# TiNiSi (half-Heusler): setting density by share of Ti replaced by Hf

This search looks for the share of Ti replaced by Hf at which the density of TiNiSi (half-Heusler) comes to 6.35 g/cm³, to within 0.20 g/cm³. MACE-MPA-0 calculations, run in MACE. The grid of settings is fixed at 0, 25, 50, 75 and 100 %, so every run has to use one of these.

The starting run, at 75 %, yields 8.26 g/cm³. The value is above target. To find the direction, a second run at 25 % gives 6.25 g/cm³. Close enough to the target of 6.35 g/cm³. Search finished. An interpolation puts exactly 6.35 g/cm³ at roughly 27.5 %.